Suppose we need the maximum atomic spin moment of MnMoAs2Cl2 (Cm) to be 2.10 μB, to within 0.03 μB. At which biaxial strain in the (001) plane does that happen? Calculations with rev-vdW-DF2 in VASP 6.6.1 can tell us. In this tutorial, the only settings we can run are 0, +0.8, +1.6 and +2.4 %.

To begin, a run at +0.8 % yields 2.46 μB. Too high so far. One run is not enough to tell the direction, so the next calculation is at +1.6 %, giving 2.41 μB. The direction was right, yet the step was too small. Going on to +2.4 % gives 2.11 μB. We are now within the tolerance, which ends the search after three runs.